**The lattice parameter c of Sr3ZrTi2O9 (P4/mmm) as a function of pressure**

We search for the pressure that brings the lattice parameter c of Sr3ZrTi2O9 (P4/mmm) to 11.9305 Å within 0.0090 Å, using PBE in VASP 6.6.1. Runs are available at 0, 2, 4 and 8 GPa and at no other setting.

The first run, at 0 GPa, gives 12.0175 Å. With the value too high, the study turns to the side that the physics favours, because pressure usually shortens the lattice parameters. It runs 4 GPa and obtains 11.9242 Å. The value is close enough to the target, so the search concludes after two runs. An interpolation between the runs places exactly 11.9305 Å at about 3.73 GPa.